At what biaxial strain in the (0001) plane does the density of HfMo2N3 (P-6m2) come to 10.55 g/cm³, within 0.04 g/cm³? To find out, we ran r2SCAN calculations in VASP at several settings. Because runs can only be done at -2.4, -1.2, 0, +1.2 and +2.4 %, the question has to be settled at one of these settings.

The first run, at 0 %, gives 10.76 g/cm³. Our current value is too high. Physics points the way here: stretching a crystal usually lowers its density. Following that, we moved to +2.4 % and obtained 10.41 g/cm³. A linear estimate based on the last two runs suggests about +1.4 %, so the next run is at +1.2 %, which comes out at 10.58 g/cm³. The result is within the tolerance, which completes the search after three runs.